# Searching crystals of space group Pmn2_1 for a target Debye temperature

MACE-MPA-0 calculations in MACE are run on 14 crystals of space group Pmn2_1, one at a time, until one shows a Debye temperature of 359.04 K within 10.00 K. The mean atomic mass of each candidate is already known:

| candidate | mean atomic mass (u) |
|---|---|
| TiPtSi2 | 74.8 |
| Zr2SiPb | 104.4 |
| NbIr2MoSi2 | 104.9 |
| Ru2SiGe | 75.7 |
| Pd2SiGe | 78.4 |
| TiNb2MnP2 | 58.4 |
| VMnP2 | 42.0 |
| HfNbO4 | 55.9 |
| VCoAs2 | 64.9 |
| Co2W2BAs | 95.2 |
| PtIrSi2 | 110.9 |
| CoPdSi2 | 55.4 |
| AlGaPN | 35.4 |
| TiVCo2Si2 | 45.5 |

Earlier results for crystals of space group Pmn2_1 show that those with a higher mean atomic mass mostly have a lower Debye temperature. This guides the choice.

The first candidate is TiNb2MnP2, with a Debye temperature of 495.68 K. The result lies above the target. A crystal with a higher mean atomic mass comes next, Co2W2BAs (95.2 u), and gives 422.84 K. Since the value exceeds the target, we pick PtIrSi2, with a higher mean atomic mass of 110.9 u. Its result is 363.21 K. This is the crystal the search was looking for. It took three runs.